**Si3GeC2 (Imm2): finding the biaxial strain in the (001) plane that gives a wanted volume per atom**

We looked for the biaxial strain in the (001) plane at which the volume per atom of Si3GeC2 (Imm2) comes to 13.021 Å³, allowing a tolerance of 0.030 Å³. Each run used PET-OMat-S in UPET. Calculations are available only at the following settings: -3, -2, -1 and 0 %.

At 0 %, the starting point, the result is 13.350 Å³.

The value so far is too high. Since stretching a crystal usually gives it more volume, the next setting to try is -2 %, which gives 13.014 Å³.

This is within the tolerance of the target, so the search stops here after two runs.